# Screening crystals that contain copper by effective electron mass

We search 9 crystals that contain copper for an effective electron mass of 0.418 mₑ, within 0.020 mₑ. Candidates are calculated one by one with r2SCAN in GPAW. The structures were relaxed beforehand with PBE. We already know the band gaps from earlier calculations. They are:

```
candidate	band gap (eV)
Li2TiCu2S4 (Cm)	1.7
InCu7O4 (C2/m)	0.7
GaCuSeS (I2_12_12_1)	0.7
In2Cu2Te3S (C2)	0.3
GaCuS2 (I-42d)	1.0
GaCuAsCl (I2_12_12_1)	0.5
LiGaInCuO4 (P3m1)	0.4
LiCuAgTeS3I (P1)	1.3
AlCuO2 (R-3m)	2.1
```

In crystals that contain copper, a larger band gap tends to come with a larger effective electron mass. Earlier results show this, and it steers the next pick.

1. The first candidate is GaCuSeS. Its effective electron mass comes out as 0.106 mₑ.
2. This lies below the target. We move to a larger band gap and pick GaCuS2 (1.0 eV). It gives 0.156 mₑ.
3. The result falls short of the target, so a larger band gap is needed. LiCuAgTeS3I has 1.3 eV and gives 0.407 mₑ.

This is the crystal we looked for.